Our task is to find the strain along [010] under uniaxial stress for which the density of ZrP2 (Pnma) comes to 5.13 g/cm³, allowing a deviation of 0.01 g/cm³. The calculations are done with MACE-MPA-0 in MACE. Only a fixed set of settings is available for the runs, namely 0, +1, +2 and +3 %.

To start, we try 0 %, which gives 5.23 g/cm³. The result so far is too high. Since stretching a crystal usually lowers its density, the next setting should lie on the side that corrects this, so we ran +1 %, which gave 5.19 g/cm³. That was a step the right way, yet too small. The next run is further on, at +3 %, and it yields 5.13 g/cm³. This meets the target within the tolerance, and the search stops here. All together, three runs were made.